**The substitution energy across carbon-doped crystals that contain phosphorus and the search for a target value**

We search 10 carbon-doped crystals that contain phosphorus for one with a substitution energy of 3.590 eV to within 0.060 eV. Candidates are calculated one after another using SevenNet-0 in SevenNet.

Earlier calculations provide the distance to the site's neighbours for every candidate. These values are collected below.

```
candidate  crystal structure                                                             defect  mean distance to neighbours (Å)
Mn6Ni16P7              Fm-3m                                          C-doped, cell of 29 atoms                            2.123
La2PN                   R-3m  C-doped, +1% biaxial strain in the (0001) plane, cell of 28 atoms                            2.736
AlGa2PN2                P3m1                                          C-doped, cell of 36 atoms                            1.974
Al4PN3                    Pm                                          C-doped, cell of 32 atoms                            1.920
In3As2P                 P3m1                                          C-doped, cell of 24 atoms                            2.256
TiPN3                   Amm2                                          C-doped, cell of 30 atoms                            1.699
ZrP2S6                P4_2/m                                          C-doped, cell of 36 atoms                            1.843
InP                rock salt                                          C-doped, cell of 32 atoms                            2.557
Al4SbAsP2              P-42m                                          C-doped, cell of 32 atoms                            2.009
Ga2AsP                    C2                                          C-doped, cell of 36 atoms                            2.079
```

Earlier results for carbon-doped crystals that contain phosphorus show that those with a larger distance to the site's neighbours mostly have a higher substitution energy. This tendency guides the choice among the candidates. We start with C-doped Al4PN3, which gives 2.191 eV. This is too low, so a crystal with a larger distance to the site's neighbours comes next: C-doped InP, whose distance to the site's neighbours is 2.557 Å. It gives 3.628 eV. With this result, the crystal sought has been found, after two runs in total.